# A target density of states near the Fermi level among crystals of space group C2/m that contain selenium

Among 11 crystals of space group C2/m that contain selenium, we seek one with a density of states near the Fermi level of 0.248 states/eV per atom within 0.020 states/eV per atom. The calculations use rev-vdW-DF2 as implemented in CP2K, one candidate at a time.

For guidance, the known mean atomic mass of each candidate appears below.

\begin{tabular}{lr}
\hline
candidate & mean atomic mass (u) \\
\hline
NbSnSe4 & 88 \\
PtSnSe2S2 & 89 \\
GeSeS & 61 \\
TaPtSe2S2 & 100 \\
TiSeS & 53 \\
PtWSe2S2 & 100 \\
PtMoSe4 & 101 \\
TiSnSe4 & 80 \\
NbPtSe2S2 & 85 \\
TaPtSe4 & 115 \\
TiPtSe4 & 93 \\
\hline
\end{tabular}

The choice of candidates follows a trend in earlier results for crystals of space group C2/m that contain selenium. There, a higher mean atomic mass mostly comes with a higher density of states near the Fermi level.

We start with PtSnSe2S2, which gives 0.046 states/eV per atom.

The value lies below the target, so we move to a higher mean atomic mass. TaPtSe4 has 115 u and gives 0.547 states/eV per atom.

The result is too high. We therefore pick a crystal with a lower mean atomic mass: TiPtSe4, at 93 u. It gives 0.248 states/eV per atom.

With this result inside the tolerance, the search identifies this crystal and stops.